Finding the strain along [010] under uniaxial stress that gives Ti3PdSi4 (Pc) a chosen transverse strain

The question here is at which strain along [010] under uniaxial stress the transverse strain of Ti3PdSi4 (Pc) reaches 0.57 %, within 0.08 %. We answer it with PBE calculations in GPAW 26.7.0. The available settings are limited to -2, -1, +1 and +2 %.

The first run, at +2 %, gives -0.96 %.

Our current value is too low, and a crystal that is stretched in one direction usually shrinks across it. The search therefore moves to +1 %, which gives -0.62 %.

The last two runs, joined by a straight line, put the target at roughly -2.5 %. At -2 %, the closest setting to that, the result is 0.55 %.

This is close enough to the target, and no further runs are needed.